The question is which of 15 crystals that contain indium has a formation energy of -0.3230 eV/atom, within 0.0400 eV/atom. The formation energy is calculated for one candidate at a time with PBEsol in Quantum ESPRESSO.

Earlier calculations provide the volume per atom for all candidates. These values are collected below.

| candidate | structure | volume per atom (Å³) |
|---|---|---|
| Zr2InNiAu | Cmmm | 18.333 |
| Ga2InP3 | Imm2 | 21.691 |
| Al3GaInB3N8 | Pm | 9.240 |
| Al2In2BAs5 | Cm | 22.631 |
| ScAl2In3N6 | C2/m | 10.913 |
| Ga3InC6N12 | R3 | 12.060 |
| InPd | CsCl type | 17.069 |
| ScAl2InN4 | P2/m | 10.067 |
| InAlN2 | Pmc2_1 | 12.719 |
| YAl2InN4 | P3m1 | 13.426 |
| ZnIn2Pd | Pmm2 | 18.305 |
| ScAl2InN4 | Cm | 12.552 |
| AlInCdSe4 | I-4 | 26.367 |
| Ga3InSb4 | P-43m | 29.937 |
| YScAlInN4 | Cm | 11.602 |

Among crystals that contain indium, a larger volume per atom has mostly gone with a higher formation energy in earlier results, and the choice is made accordingly.

The search begins with Al2In2BAs5. Its formation energy is -0.1416 eV/atom.

Being above the target, the result points to a crystal with a smaller volume per atom. For Zr2InNiAu, with 18.333 Å³, the calculation gives -0.5699 eV/atom.

Joining the two most recent results by a straight line indicates a volume per atom of about 20.811 Å³. Among those left, Ga2InP3 (21.691 Å³) lies nearest and gives -0.3284 eV/atom.

With this result the search among the crystals is complete, after three runs.